The aim is to find the biaxial strain in the (111) plane at which MgO (rock salt) has a birefringence of -0.0164, within 0.0010. Each run is a PBE calculation in Quantum ESPRESSO. Runs are possible at 0, +1.5, +3 and +4.5 % only.

The first run, at 0 %, gives 0.0000. The value from the first run, taken at a range limit, exceeds the target. The search continues on the one open side with +1.5 %, which gives -0.0088. A straight line through the last two runs reaches the target at about +2.8 %. The nearest available setting is +3 %, which gives -0.0171. That meets the target of -0.0164. Search complete.